## Finding a crystal with a given electronic permittivity among crystals that contain silicon

This section identifies which of 10 crystals that contain silicon has an electronic permittivity of 4.950, within 0.070. We calculated candidates one by one with PBEsol in the unnamed code.

Earlier calculations provide the minimum direct gap for all candidates. The table lists them.

| candidate | minimum direct gap (eV) |
|---|---|
| HfSiSn2O8 (Cmmm) | 2.17 |
| BaNa2SiS4 (I-42m) | 2.84 |
| SiGe2SnO8 (Immm) | 1.96 |
| SiPb2O4 (I4/mmm) | 2.10 |
| Al3Si5N9O (Pbcm) | 1.62 |
| Mg4SiGeO8 (F-43m) | 3.90 |
| HfZn2SiO6 (R3) | 3.44 |
| Mg2SiGeO6 (C2/m) | 3.63 |
| Lu3Si5N9O (Pbcm) | 3.14 |
| SiO2 (P6_522) | 5.89 |

The choice of candidates followed a trend from earlier results for crystals that contain silicon. In these, the electronic permittivity mostly falls as the minimum direct gap rises.

We began with SiO2, which gives 2.015.

The value is too low. The next candidate, BaNa2SiS4, has a smaller minimum direct gap of 2.84 eV and gives 4.411.

The linear estimate for the minimum direct gap is 2.15 eV. Among those left, HfSiSn2O8 is closest, at 2.17 eV. Its value is 4.474.

The result falls short of the target. Al3Si5N9O, with its smaller minimum direct gap of 1.62 eV, gives 4.963.

The result is within the tolerance, so the search ends with this crystal after four runs.